We search 10 crystals that contain molybdenum for a volume per atom of 11.02 Å³, within 0.30 Å³, calculating one candidate at a time with r2SCAN in the unnamed code. The table below gives the known mean atomic mass of every candidate.

```
candidate   structure  mean atomic mass (u)
NbMo        CsCl type                  94.4
Zr2TiMoN4       I-4m2                  47.8
WMo2O9           Cmmm                  43.3
ZrMoN2          P-3m1                  53.8
TaPt2Mo5        P-4m2                 131.4
Ti3MoC4        I4/mmm                  35.9
NbMo2CN2        P-6m2                  54.1
Cs2NaMoF6       Fm-3m                  49.9
TaNbMo           P3m1                 123.3
La3Mo2N3O4      I-4m2                  59.6
```

Among crystals that contain molybdenum, a higher mean atomic mass has mostly gone with a larger volume per atom in earlier results, and the search uses this as a guide.

We start with Ti3MoC4, which gives 10.11 Å³. Being below the target, this calls for a higher mean atomic mass. Zr2TiMoN4, at 47.8 u, gives 10.96 Å³. This crystal satisfies the tolerance and is the one looked for, and the search concludes after two runs.